### Which strain along [110] under uniaxial stress brings LaMnFeGe2 (I-4m2) to the target volume per atom?

The aim is to find the strain along [110] under uniaxial stress at which LaMnFeGe2 (I-4m2) reaches a volume per atom of 18.29 Å³, to within 0.02 Å³. We use MACE-MPA-0 calculations, run in MACE 0.3.16. The settings we can compute are limited to 0, +1.5, +3 and +4.5 %.

The first run, at 0 %, gives 18.16 Å³.

So far the result is too low. We know that stretching a crystal usually gives it more volume, and that points the search toward +1.5 %. The run with +1.5 % gave 18.29 Å³.

With that, the result is within the tolerance and the search is done.